Among 13 crystals of three elements, a crystal with a density of 2.60 g/cm³, within 0.20 g/cm³, was sought. Candidates were calculated one after another with SevenNet-0 in SevenNet 0.13.0. The table below gave the known mean atomic mass of each candidate.

```
candidate  structure  mean atomic mass (u)
Ti6Si2B        P-62m                 39.35
Zn2Ga2O5    P6_3/mmc                 38.91
In5Sb2As3       Imm2                104.24
AlIn2P3        I-4m2                 58.26
Al6AsP5        P-4m2                 32.64
TaSi2C3         P3m1                 45.53
Sc3C2Br        P-3m1                 39.80
SiGe3C4        P-43m                 36.75
BiPO4           Cmcm                 50.66
ScTaC2          R-3m                 62.48
TiMoSi2       P2_1/m                 50.00
CaSnO3        I4/mcm                 41.36
Hf3VO8          Cmmm                 59.53
```

For crystals of three elements, earlier results showed that the density was mostly higher where the mean atomic mass was higher. The search made use of this.

Calculation began with TaSi2C3, whose density came out at 6.48 g/cm³. Since the value was above the target, the search moved to a lower mean atomic mass with Al6AsP5, at 32.64 u, which gave 2.55 g/cm³. This crystal was the one sought, and no further candidates were examined.